Finding the share of Sc replaced by Ga that gives ScN (zinc blende) a target lattice parameter a

The task is to find the share of Sc replaced by Ga at which ScN (zinc blende) has a lattice parameter a of 4.7813 Å, to within 0.0200 Å. The calculations use HSE06 in VASP. Keep in mind that runs are possible only at 0, 25, 62.5, 75 and 100 %.

We start at 62.5 % and obtain 4.6456 Å.
Too low. With only one point we do not yet know which way to move, so we run at 75 % and get 4.5952 Å.
A linear estimate from the last two runs puts the target near 29 %. We run at 25 %, the closest available setting, and get 4.7852 Å.
This matches the target of 4.7813 Å within the tolerance, so the search stops after three runs.